## Searching crystals that contain aluminium for a wanted minimum direct gap

Here the candidates are 10 crystals that contain aluminium, and the target is a minimum direct gap of 3.069 eV within 0.100 eV. We compute it with r2SCAN in GPAW 26.7.0 for one crystal at a time. We did not relax the structures again, since they had already been relaxed with PBEsol.

The following table gives the known mean atomic mass of each candidate.

```
candidate	mean atomic mass (u)
ScAlGa2O6 (R3)	30.7
Al2CdS4 (spinel)	42.1
GaAlSb2 (P3m1)	85.1
Al5InAs6 (P3m1)	58.3
InAlN2 (P4/mmm)	42.5
LaYAl2O6 (R32)	37.8
ScAl2InO6 (P-3m1)	31.0
HgAl2Se4 (I-4)	81.5
LiAlO2 (P4_12_12)	16.5
ScAlGaN3 (P3m1)	30.6
```

In earlier work on crystals that contain aluminium, crystals with a higher mean atomic mass mostly had a smaller minimum direct gap. We rely on this trend, within crystals that contain aluminium, to pick the next candidate. The first candidate is LaYAl2O6, and its minimum direct gap comes out as 5.205 eV. That is too high, so the next candidate has a higher mean atomic mass: Al5InAs6, with 58.3 u. It gives 1.662 eV. Drawing a straight line through the last two results, we expect the target at a mean atomic mass of roughly 50.2 u. We take InAlN2 (42.5 u) and obtain 3.039 eV. So this is the crystal we were looking for.